# Matching a wanted formation energy within a set of crystals that contain niobium

Which of 16 crystals that contain niobium has a formation energy of -2.15 eV/atom, within 0.10 eV/atom? The formation energy is calculated for one candidate at a time, with WC in SIESTA 5.4.2.

Earlier calculations report the mean nearest-neighbour distance for all candidates. The values are collected in the following table.

```
candidate,mean nearest-neighbour distance (Å)
Nb4Sb2O (P-6m2),2.40
TaNbH2O6 (R-3),1.56
NbW (CsCl type),2.79
TaNb3N4 (Pmm2),2.21
TiNbO4 (I-4m2),1.99
Li2TaNbO6 (C2),1.98
ZrNbPd2Si4 (Pm),2.51
Nb3VO8 (C222),1.97
NbFeSb (half-Heusler),2.56
TaNb3Ge2Se2 (C2),2.62
TaNbMo2 (P2/m),2.75
NbMo3N4 (Pm-3m),2.17
NbTeF2 (P4/mmm),2.19
Ta2NbP3 (Ima2),2.42
NbVO4 (Cmmm),1.97
TaNbAg2O6 (R3),2.03
```

For crystals that contain niobium, earlier results link the mean nearest-neighbour distance and the formation energy. A larger mean nearest-neighbour distance mostly means a higher formation energy. The choice of candidates follows this rule.

First, NbMo3N4 is calculated. The result is -0.66 eV/atom. The result is above the target. The next choice is TaNbH2O6, with a smaller mean nearest-neighbour distance of 1.56 Å. It gives -2.14 eV/atom. This matches the target of -2.15 eV/atom. The search stops with this crystal.